This protocol describes a search for the pressure at which the mean nearest-neighbour distance of AlAs (zinc blende) equals 2.431 Å within 0.004 Å. All runs use PBE+rVV10L in VASP. No settings other than 0, 2, 4 and 8 GPa can be used for a run.

The starting point is 0 GPa, with a result of 2.475 Å. Known from physics: pressure usually brings the atoms closer together. With the current value too high, the search moves to 2 GPa and obtains 2.453 Å. The last two runs, joined by a straight line, point to roughly 4.0 GPa. At 4 GPa, the nearest setting available, the result is 2.433 Å. The target is reached within the tolerance after three runs, and the search is complete.

All of the runs discussed so far are gathered below, in the order in which they were made.

```
pressure (GPa)	mean nearest-neighbour distance (Å)
0	2.475
2	2.453
4	2.433
```